## WS2 (single layer): lattice parameter a against share of W replaced by Mo

We search for the share of W replaced by Mo that brings the lattice parameter a of WS2 (single layer) to 3.118 Å. The tolerance is 0.001 Å. All runs use Stillinger-Weber in LAMMPS. The runs are limited to 0, 25, 50, 75 and 100 %.

The first run, at 0 %, gives 3.128 Å. The first run sat at the edge of the available settings. Its value came out too high. All remaining candidates lie on one side, and 50 % is next. It yields 3.123 Å. Not far enough yet. Continuing in the same direction to 75 % gives 3.120 Å. A linear estimate from the last two runs points to about 92 %. We run at 100 %, the closest setting available. The result is 3.118 Å. This falls within the tolerance of the target value, 3.118 Å. The search ends after four runs.